At which biaxial strain in the (0001) plane does RbPb2PBr2 (P-6m2) attain a minimum optical phonon frequency of 27.9 cm⁻¹, within 0.6 cm⁻¹? PBE calculations in VASP address this. Within this study, simulations are restricted to -2, -1, 0, +1 and +2 %.

Initially, at -2 %, the value is 37.4 cm⁻¹. Starting from the outermost setting produced a result that was too high. This leaves one side of the range, and 0 % is tried next, giving 31.3 cm⁻¹. Linear estimation from the last two points suggests about +1.1 %, so +1 % is run next, yielding 28.2 cm⁻¹. This lies within the tolerance of the target, so the search ends after three runs.